The task is to find the biaxial strain in the (100) plane that brings the strain normal to the plane of HfPtSe4 (P2/m) to -1.5 % within 0.2 %. I use PET-OMat-S+D3(BJ) in UPET for each run. For the calculations, I am limited to -2, -1, +1 and +2 %.

My first calculation is at -1 %, and the result is 1.2 %. With the value too high, I use the fact that a crystal that is stretched in a plane usually gets thinner across it and pick +2 % next. This gives -2.2 %. From the last two points, a straight line gives roughly +1.4 %. The closest setting I can use is +1 %, and it gives -1.1 %. The target of -1.5 % lies between the results for +1 % and +2 %, which are neighbouring settings, but neither result is within the tolerance. The closest is +1 %, with -1.1 %. A straight line between the two results reaches the target at about +1.4 %.